Pressure needed for a target volume per atom in AlGa2InSb4 (Pmm2)

Goal: find the pressure at which AlGa2InSb4 (Pmm2) has a volume per atom of 28.47 Å³, within 0.20 Å³. We use PET-OMat-S calculations in UPET. Values are available at 0, 2, 4 and 6 GPa. Other settings have no entries.

The first run, at 2 GPa, gives 30.32 Å³. The value so far is too high. Since pressure lowers the volume per atom, the next run uses 6 GPa. It gives 28.38 Å³. The target is met within the tolerance. The search ends after two runs. By interpolation between the runs, the value 28.47 Å³ lies at about 5.81 GPa.